Among 9 single layers, we looked for a crystal with an effective electron mass of 0.42 mₑ, within 0.01 mₑ. Each candidate was calculated separately with PBEsol in FLEUR MaX-R8.1. The geometries came from an earlier relaxation with PBE.

Before the search began, we collected the band gap of each candidate from earlier calculations, as shown in the table.

```
candidate  band gap (eV)
BiI3                 2.5
LaSnSbTe4            0.7
Sb2Te3               0.6
HfSe2                0.6
BN                   4.6
CdHgBr4              2.1
MgCl2                5.9
GaN                  2.2
AsI3                 2.2
```

Previous results for single layers pointed to a larger effective electron mass in those with a larger band gap, and this served as the guide for the search.

1. First, CdHgBr4 was calculated, giving an effective electron mass of 0.47 mₑ.
2. That was too high, so a crystal with a smaller band gap came next: Sb2Te3, whose band gap was 0.6 eV. It gave 0.09 mₑ.
3. Since the value was too low, the next candidate had a larger band gap. This was LaSnSbTe4, with a band gap of 0.7 eV, and it gave 0.31 mₑ.

At this point the search was ended. The results gathered over three runs and the rule behind the search indicated a band gap between 0.7 eV and 2.1 eV for the wanted crystal, but no candidate that had not yet been tried lay there. The closest value recorded was 0.47 mₑ, found for CdHgBr4.